We look for the strain along the line at right angles to a shortest lattice vector under uniaxial stress that brings the band gap of PtSe2 (single layer) to 0.93 eV, within 0.01 eV, calculating each setting with GFN1-xTB in tblite. We can only run the calculations at 0, +1, +2 and +4 %.

We start at 0 % and get 1.01 eV.

The value from the first run, made at the extreme setting, is too high. With only one direction left, we take +2 % next. The result is 0.93 eV. This is within the tolerance, so the search ends here.